Which of 10 crystals that contain arsenic reaches a maximum zone-centre phonon frequency without LO shift of 265 cm⁻¹, within 20 cm⁻¹? Each candidate is calculated in turn with PET-OMAD-S in UPET. For each candidate the volume per atom is known from earlier calculations and appears in the following table.

```
candidate           volume per atom (Å³)
LiAu2As2 (I4/mmm)                 20.392
AlGa5As6 (Cm)                     22.760
CsSr2AsI2 (P-6m2)                 39.252
Mg4AsNCl2 (I-4m2)                 17.566
Al3GaSb2As2 (R3m)                 25.930
AgSnAs (P4_2/mmc)                 25.291
BaHgAs (P6_3/mmc)                 29.480
In5Sb3As2 (I-4m2)                 31.985
B2SbAs (R3m)                      15.705
Al2Ga5Sb3As4 (R3m)                25.262
```

Earlier results for crystals that contain arsenic show that those with a larger volume per atom mostly have a lower maximum zone-centre phonon frequency without LO shift. The choice of candidate follows this rule.

For B2SbAs, the first candidate, the maximum zone-centre phonon frequency without LO shift comes out as 664 cm⁻¹. Since the result is too high, In5Sb3As2 is taken next, with its larger volume per atom of 31.985 Å³. It gives 203 cm⁻¹. The last two results, joined by a straight line, point to a volume per atom of about 29.795 Å³. Of the remaining crystals, BaHgAs, with 29.480 Å³, is closest and gives 125 cm⁻¹. Against expectation from the volume per atom, the result for BaHgAs lies further from the target. Further candidates follow. Since the result is too low, AgSnAs is taken next, with its smaller volume per atom of 25.291 Å³. It gives 267 cm⁻¹. This crystal matches the target, and the search ends here.